At which pressure does the minimum direct gap of Al3GaIn2N6 (P3m1) reach 2.15 eV, within 0.01 eV? This is answered with HSE06@PBE calculations in GPAW. All calculations start from structures relaxed with PBE. Calculations can be carried out only at the following settings: 0, 2.5, 5 and 10 GPa.

The search starts at 0 GPa, which gives 2.09 eV. Because the opening run used the extreme setting and fell short of the target, the remaining options all lie on one side of it. Next in line is 2.5 GPa, with a result of 2.15 eV. This is within the tolerance of the target, and the search ends.